At which biaxial strain in the (0001) plane does the density of MoSiC2 (P3m1) come to 5.25 g/cm³, to within 0.01 g/cm³? Calculations with PET-OMat-S in UPET are used to find out. Calculations are available only at the following settings: -1.5, -0.75, 0, +0.75 and +1.5 %.

At 0 %, the calculated value is 5.30 g/cm³. Stretching a crystal usually lowers its density, and the value so far is too high. The next run accordingly uses +0.75 % and yields 5.25 g/cm³. This meets the target of 5.25 g/cm³ within the tolerance, and the search stops here.